Among 9 crystals that contain indium, one with a formation energy of −1.1107 eV/atom (tolerance 0.0400 eV/atom) is sought. Candidates are calculated one by one using LDA in CP2K.

The volume per atom of each candidate is known from earlier calculations and is listed below.

| candidate | volume per atom (Å³) |
|---|---|
| YScIn2N4 (P-1) | 12.4 |
| ScIn2BiP2 (P-6m2) | 28.4 |
| In4O3 (P2_1/m) | 16.3 |
| AlIn3Bi2Sb2 (Cm) | 33.6 |
| AlIn2Sb3 (P3m1) | 31.9 |
| Ga4InP5 (Imm2) | 20.7 |
| InSbTe3 (R3m) | 30.4 |
| AlIn2P3 (Cc) | 23.1 |
| VInSi2O8 (I-4m2) | 9.9 |

Earlier results for crystals that contain indium show that those with a larger volume per atom mostly have a higher formation energy. This guides the choice of candidates.

1. First candidate: Ga4InP5. Calculated formation energy: −0.3739 eV/atom.
2. The value exceeds the target. Next is YScIn2N4, which has a smaller volume per atom (12.4 Å³). Result: −1.1201 eV/atom.

The search ends here with this crystal. Total: two runs.